### Step by step: setting the band gap of MgTe (wurtzite) with the pressure

At which pressure does the band gap of MgTe (wurtzite) reach 3.237 eV? We allow a tolerance of 0.020 eV and find the answer with rSCAN calculations in VASP. We cannot choose any setting we like here. The only ones we can run are 0, 1, 2, 3 and 4 GPa.

We begin at 0 GPa. This first run gives 3.067 eV. With 1 GPa, the next run gives 3.195 eV. We chose this setting because the first run, made at one end of the range, gave a value that was too low, which leaves only the settings on one side. We are closer now, though not yet there. Continuing the same way to 3 GPa gives 3.423 eV. Since the target is between what we found at 1 GPa and at 3 GPa, we next run at 2 GPa, which sits between these settings. The result is 3.314 eV. Here no available setting gives the target. The neighbouring settings 1 GPa and 2 GPa give results on either side of 3.237 eV, yet both fall outside the tolerance. The nearest result comes from 1 GPa, which gives 3.195 eV. If we draw a straight line between the two results, it meets the target at about 1.4 GPa.